The aim is to find the pressure at which the maximum zone-centre phonon frequency without LO shift of LaScO3 (P-6m2) reaches 648.2 cm⁻¹, within 2.0 cm⁻¹. Calculations with PBEsol in Quantum ESPRESSO 7.5 are used to answer this. Calculations are available only at the settings 0, 1.5, 3 and 6 GPa.

The first run, at 1.5 GPa, gives 660.4 cm⁻¹. Since the result is too high and its dependence on the setting is not yet known, a second calculation is made at 6 GPa, giving 691.5 cm⁻¹. A linear estimate from the last two results places the target near −0.3 GPa. The closest setting that can be used is 0 GPa, and it yields 649.1 cm⁻¹. The result falls within the tolerance, which ends the search after three runs.